Among 12 crystals that contain scandium, we searched for one with a maximum zone-centre phonon frequency without LO shift of 491 cm⁻¹ to within 10 cm⁻¹. Each candidate was calculated in turn with PET-OMAD-S as implemented in UPET 0.3.1.

Previous calculations give the volume per atom of all candidates. They are summarised in the table that follows.

```
candidate           volume per atom (Å³)
MgScTe2I (P2/m)                    28.84
ScH2Cl (P6/mmm)                    13.06
ScTaInC (P6_3mc)                   16.24
Mg2ScTaS6 (Fm-3m)                  22.22
YSc2InN4 (I4/mmm)                  12.36
Y2Sc2InN5 (I4/mmm)                 12.78
YScAl2P4 (R-3m)                    17.97
Sc3InN4 (I4/mmm)                   11.51
ScRh3B (Pm-3m)                     13.46
YScIn2N4 (Cm)                      12.66
MgScGe (P6_3/mmc)                  18.53
YSc7N8 (Cmmm)                      11.55
```

Earlier results for crystals that contain scandium show that those with a larger volume per atom mostly have a lower maximum zone-centre phonon frequency without LO shift. This trend guides the choice of candidates.

The first candidate was MgScTe2I, with a maximum zone-centre phonon frequency without LO shift of 226 cm⁻¹.

To raise the result, the next candidate needed a smaller volume per atom. Mg2ScTaS6, with 22.22 Å³, gave 490 cm⁻¹.

It is therefore the crystal that was looked for. The search required two runs.